## A crystal with the wanted formation energy among crystals of space group I4_1/amd

Which of 11 crystals of space group I4_1/amd reaches a formation energy of -0.39 eV/atom, within 0.09 eV/atom? We compute candidates one by one using PBEsol in VASP. The volumes per atom of the candidates come from earlier calculations and are listed below.

| candidate | volume per atom (Å³) |
|---|---|
| AuCl | 24.59 |
| YScN2 | 12.79 |
| LiBiO2 | 13.27 |
| Ge2C | 15.12 |
| W2N | 11.94 |
| Si2C | 12.88 |
| CaFe2O4 | 11.76 |
| CaLi4N2 | 12.63 |
| AgSbS2 | 20.25 |
| Sn2C | 17.72 |
| Fe2SbO5 | 13.38 |

Within crystals of space group I4_1/amd, earlier results show that a larger volume per atom mostly means a higher formation energy. The search relies on this rule for these crystals only.

1. We start with Fe2SbO5 and get -1.08 eV/atom.
2. The result lies below the target. Next is Sn2C, whose volume per atom is larger (17.72 Å³), and it yields 0.92 eV/atom.
3. The linear estimate from the last two results points to a volume per atom near 14.88 Å³. The closest remaining candidate is Ge2C, at 15.12 Å³. Result: 0.59 eV/atom.

The search stops here after three runs. The results so far and the search rule put the wanted volume per atom between 13.38 Å³ and 15.12 Å³, but none of the untried candidates falls in that range. The closest result is -1.08 eV/atom for Fe2SbO5.